### Finding the pressure at which ScAl4BN6 (P3m1) reaches a set mean nearest-neighbour distance

The question is at which pressure the mean nearest-neighbour distance of ScAl4BN6 (P3m1) comes to 1.812 Å, within 0.001 Å. The runs use PBEsol in VASP 6.6.1. Runs are possible only at 0, 1.5, 3 and 4.5 GPa.

First run at 0 GPa. Result: 1.824 Å. Result so far: too high. From physics, pressure usually brings the atoms closer together. The search therefore continues with 3 GPa, which gives 1.816 Å.

Drawing a straight line through the last two results points to about 4.5 GPa. The next run is at 4.5 GPa, the nearest possible. It gives 1.812 Å. This is close enough. The search stops.